### Determination of the pressure giving a set minimum direct gap for AlGaBN3 (P3m1)

Question: at which pressure does the minimum direct gap of AlGaBN3 (P3m1) reach 3.306 eV, within 0.009 eV? Answered by calculations with PBE in Quantum ESPRESSO 7.5. The admissible settings are 0, 1.5, 3, 4.5 and 6 GPa, and no others.

First result, at 0 GPa, is 3.198 eV.

The starting setting was at one end of the range, and it fell short. Hence only settings on the opposite side are left, and 1.5 GPa is tried next, giving 3.244 eV.

The linear estimate is about 3.5 GPa, and the nearest setting available is 3 GPa. It gives 3.288 eV.

The step helped but fell short. Going further, to 4.5 GPa, gives 3.331 eV.

The target 3.306 eV falls between the results for 3 GPa and 4.5 GPa, which are adjacent settings. Both miss the tolerance. Closest: 3 GPa, at 3.288 eV. A straight line between the two results crosses the target near 3.6 GPa.

Each run described above appears below, listed in the order it was made.

```
pressure (GPa)  minimum direct gap (eV)
0                                 3.198
1.5                               3.244
3                                 3.288
4.5                               3.331
```